### Volume per atom required for a given pressure of AlCu (rock salt)

Problem: find the volume per atom at which the pressure of AlCu (rock salt) reaches 15 GPa within 1 GPa. The pressure is calculated with r2SCAN in VASP. Runs can be performed at 8.569, 13.466, 13.71 and 15.581 Å³, and at no other setting.

The search begins at 15.581 Å³, where the value obtained is 0 GPa. It is known that a smaller volume means a higher pressure. With the present value too low, the next run uses 13.466 Å³ and gives 18 GPa. Assuming a straight line through the last two results, the target lies near 13.82 Å³. The run is made at the closest available setting, 13.71 Å³, and gives 15 GPa. The result lies within the tolerance, so the search ends here.